# Searching over the biaxial strain in the (0001) plane for a target strain normal to the plane in Ti3Co3SiGe2 (P-6)

We wish to determine the biaxial strain in the (0001) plane that brings the strain normal to the plane of Ti3Co3SiGe2 (P-6) to 2.1 %, to within 0.2 %. The calculations are made in SevenNet with SevenNet-0. Only the settings -2, -1, +1 and +2 % are available for the calculations.

A first calculation is made at -2 %. The result is 2.5 %.

The current value is too high. From physics we expect the following: a crystal that is stretched in a plane usually gets thinner across it. Following this, we continue with -1 % and obtain 1.3 %. No available setting gives a result within the tolerance. The neighbouring settings -2 % and -1 % give results on either side of the target of 2.1 %, yet both miss it. Of these, -2 % comes closest, with 2.5 %. Interpolating linearly between them, we would expect the target at about -1.7 %.